## On the biaxial strain in the (001) plane needed for a given minimum direct gap in K2BrCl (P4/mmm)

The question here is the biaxial strain in the (001) plane at which K2BrCl (P4/mmm) attains a minimum direct gap of 7.47 eV, within 0.01 eV, and it is answered by calculations with G0W0@PBE in ABINIT. The structures used here had been relaxed beforehand with PBEsol. Runs could be performed at -1, 0, +1 and +2 % and at no other settings.

A first calculation at 0 % gives 7.43 eV. With the result too low and no direction yet known, a second run is made at -1 %, giving 7.47 eV. Since this is within the tolerance of the target value, the search was complete after two runs.